### Finding the share of Se replaced by S that gives InCuSe2 (I-42d) a chosen Young's modulus

Our task is to find the share of Se replaced by S for which the Young's modulus of InCuSe2 (I-42d) comes to 54.3 GPa, allowing a deviation of 0.6 GPa. The calculations are done with PET-OMat-S in UPET 0.3.1. Keep in mind that the search is limited to the settings 0, 25, 50, 75 and 100 %, because runs can only be carried out at these.

To start, we try 25 %, which gives 57.5 GPa. The value is above the target. With only one point we cannot yet say in which direction to move, so we try 0 % next and get 54.4 GPa. The value is within the tolerance, which completes the search after two runs.